I want to know at what biaxial strain in the (001) plane the volume per atom of CO2 (Pnma) comes to 15.299 Å³, within 0.020 Å³, and I determine this from HSE06+D3 calculations run in VASP. Only the following settings can be run: 0, +0.75, +1.5 and +2.25 %.

Starting point: +1.5 %, with a result of 15.506 Å³. The value so far is too high. Since stretching a crystal usually gives it more volume, I moved to 0 %, which gave 15.290 Å³. This is close enough to the target of 15.299 Å³, and the search ends after two runs.